Among films with (100) faces, a crystal with a given ionisation energy

Among 15 films with (100) faces, the aim is to find one with an ionisation energy of 6.39 eV, within 0.10 eV, by calculating the ionisation energy with PBEsol in VASP 6.6.1 for one candidate after another. Listed below is the band gap of each candidate, taken from earlier calculations.

```
candidate,crystal structure,film,band gap (eV)
Zn2HgSe3(100),Imm2,4.1 Å,1.84
PbHBrO(100),Pnma,7.3 Å,2.84
Al3Sb2P(100),Imm2,8.4 Å,0.85
AlGa2As2N(100),I-4m2,3.7 Å,0.43
NaNO2(100),Imm2,3.5 Å,2.80
BaLa2Cl8(100),C2/m,8.4 Å,4.06
Si2GeC(100),Pmn2_1,6.8 Å,0.34
LaCuTeO(100),P4/nmm,8.3 Å,1.14
CsTlP2S6(100),Imm2,14.2 Å,1.69
SnSiO4(100),Pmn2_1,7.4 Å,0.57
SrCa2F6(100),I4/mmm,5.9 Å,5.38
Cu2AgCl3(100),I-4m2,7.5 Å,0.88
YAgTe2(100),P-42_1m,10.4 Å,0.53
RbAuS(100),Cmcm,9.9 Å,1.83
Sc3AlN4(100),I4/mmm,11.0 Å,0.36
```

Since earlier results for films with (100) faces show a larger band gap mostly going with a higher ionisation energy, the candidates are chosen accordingly.

1. First comes Cu2AgCl3(100), with an ionisation energy of 5.23 eV.
2. That is too low, so a crystal with a larger band gap comes next: NaNO2(100), whose band gap is 2.80 eV. It gives 5.80 eV.
3. By a linear estimate from the last two results, the target corresponds to a band gap of about 4.79 eV. The closest remaining candidate, SrCa2F6(100) at 5.38 eV, gives 6.39 eV.

Since this is within the tolerance of the target value, this crystal is the one that was looked for, found after three runs.